## Screening of crystals that contain silicon for a target value of mean nearest-neighbour distance

A crystal with a mean nearest-neighbour distance of 1.77 Å, within a tolerance of 0.03 Å, is sought among 12 crystals that contain silicon. Calculations are performed one crystal at a time, with PBEsol in the unnamed plane-wave code.

Known values of the mean atomic mass for all candidates are given in the following table.

```
candidate    structure  mean atomic mass (u)
SiO2             Fd-3m                    20
Zr4WSi5           R-3m                    69
Si3Ge5Sn2          R3m                    68
Pt2Si2Ge        I4/mmm                   104
K2Ag2SiGeO6         C2                    41
VSiO4           I4_1md                    24
VSiC2           P6_3mc                    26
HfTiSi             R3m                    85
SiGe6C            P3m1                    59
ZrTaMoSi6           P2                    60
Sr3Si2As4         C2/c                    69
Hf2WSiO8         I-4m2                    58
```

Among crystals that contain silicon, a higher mean atomic mass has mostly been found together with a larger mean nearest-neighbour distance in earlier results, and the search is guided accordingly. Starting with Si3Ge5Sn2, a value of 2.44 Å was obtained. To bring the value down, the search moved to a lower mean atomic mass: VSiO4, with 24 u, gave 1.78 Å. The target is met by VSiO4, at 1.78 Å. The search required two runs.